**Search among crystals of space group Fd-3m for a set band gap**

Task: find which of 8 crystals of space group Fd-3m has a band gap of 3.02 eV, within 0.20 eV. The band gap is calculated for one candidate at a time, with HSEsol in VASP 6.6.1. All geometries come from a prior relaxation with PBE.

Candidates and their known mean atomic mass:

| candidate | mean atomic mass (u) |
|---|---|
| SiO2 | 20.0 |
| TiO2 | 26.6 |
| Sn3As4 | 93.7 |
| GeO2 | 34.9 |
| Sn2Bi2O7 | 69.8 |
| TiS2 | 37.3 |
| CO2 | 14.7 |
| SnO2 | 50.2 |

In earlier results for crystals of space group Fd-3m, mean atomic mass and band gap mostly move in opposite directions. A higher mean atomic mass points to a smaller band gap. The next candidate is picked on that basis. Start: TiO2, with a band gap of 4.71 eV. Too high. Next is a crystal with a higher mean atomic mass: SnO2, at 50.2 u. It gives 3.09 eV. This is the crystal in question, and the search is done.